At what pressure does the density of Pd (fcc) come to 12.10 g/cm³, within 0.02 g/cm³? To find out, we ran PBEsol calculations in Quantum ESPRESSO 7.5 at several settings. The calculations can only be carried out at 0, 1.5, 3 and 6 GPa, so the answer has to come from among these settings.

Starting from 3 GPa, the result is 12.27 g/cm³.

Our current value is too high. Physics points the way here: pressure raises the density. Following that, we moved to 0 GPa and obtained 12.10 g/cm³. With that, the result sits within the tolerance of the target, and the search closes after two runs.